The in-plane stress of Pd5PtGe3 (Amm2) should come to -4.0 GPa, within 0.4 GPa. The question is which biaxial strain in the (001) plane achieves this. Runs with PET-OMAD-S in UPET 0.3.1 are used to find out. Only -3, -1.5, +1.5 and +3 % can be used. Other settings are not available for runs.

First run: at +3 %, the value is 3.9 GPa. So far the result is too high. Since more stretching needs more tensile stress, the search moves to -1.5 %. That run gives -2.0 GPa.

The last two runs suggest, on a straight line, a setting of about -3.0 %. The nearest available one is -3 %. At -3 %, the value is -3.9 GPa. The result meets the target of -4.0 GPa within the tolerance. The search stops after three runs.